# The effective hole mass of crystals that contain strontium: a search for a wanted value

The task is to find, among 10 crystals that contain strontium, a crystal with an effective hole mass of 5.455 mₑ, within 0.080 mₑ. We calculate the effective hole mass for one candidate after another, with PBEsol in VASP 6.6.1.

From earlier calculations, the minimum direct gap of each candidate is already known. The values are listed below.

| candidate | minimum direct gap (eV) |
|---|---|
| SrSc2ZrO6 (P2_1/c) | 3.0 |
| Sr2PCl (R-3m) | 1.4 |
| BaSr2Hf3O9 (P4/mmm) | 3.9 |
| Ba3SrTe4 (Pm-3m) | 1.5 |
| SrHF (half-Heusler) | 4.5 |
| SrLi3GaTe4 (P-43m) | 0.8 |
| SrTiBi2O6 (R32) | 0.6 |
| SrMoS4 (I4_1/a) | 0.8 |
| Sr3ZnHF7 (Amm2) | 2.8 |
| Sr3HfTi2O9 (Cmmm) | 2.5 |

The choice is guided by what earlier results show for crystals that contain strontium. Within this group, a larger minimum direct gap mostly comes with a larger effective hole mass.

1. We start the search with SrSc2ZrO6 and obtain 2.445 mₑ.
2. We are below the target, and a crystal with a larger minimum direct gap comes next: SrHF, at 4.5 eV. Its result is 5.491 mₑ.

The value for SrHF, 5.491 mₑ, lies within the tolerance, and we stop after two runs.